Finding the biaxial strain in the (001) plane that gives Y2ScInN4 (I-4m2) a target mean nearest-neighbour distance

The task is to find the biaxial strain in the (001) plane at which the mean nearest-neighbour distance of Y2ScInN4 (I-4m2) reaches 2.3171 Å, within 0.0030 Å. Each run is a PBE calculation in the unnamed plane-wave code. Only the settings 0, +1.5, +3 and +4.5 % are supported for runs.

At 0 %, the first run yields 2.3307 Å.

With the first run at an end of the range and its value too high, only one direction is left to explore. The workflow continues with +1.5 %: 2.3166 Å. With this result inside the tolerance, the workflow finishes after two runs.